# GeTe (R3m): setting the lattice parameter a by means of the share of Ge replaced by Pb

A search was made for the share of Ge replaced by Pb at which the lattice parameter a of GeTe (R3m) equals 4.41 Å to within 0.02 Å, using PBEsol as implemented in GPAW. Calculations are available only at 0, 50, 75 and 100 %, so the search is confined to these settings.

The search begins at 0 %, where the value is 4.16 Å.

With the first run placed at one end of the range of settings and its result too low, the remaining candidates all lay on one side, and the following run, at 50 %, gave 4.41 Å.

That result falls within the tolerance, which brought the search to an end.